### Finding the strain along [001] under uniaxial stress at which LiInO2 (I4_1/amd) has the desired band gap

Calculations with LDA (VWN), run in FLEUR, are used to find the strain along [001] under uniaxial stress that gives LiInO2 (I4_1/amd) a band gap of 1.95 eV within 0.01 eV. The crystal structures had been relaxed beforehand with a different method, PBEsol. Runs may be made at -2, -1, 0, +1 and +2 %. No other settings are possible.

The search begins at 0 %, with a result of 1.92 eV. This is too low. One run does not show which direction to take, so a second run is made at −2 %. It gives 2.00 eV. A linear estimate through the two latest runs gives about −0.8 %. The run at the nearest setting, −1 %, yields 1.95 eV. This is within the tolerance, and the search ends here.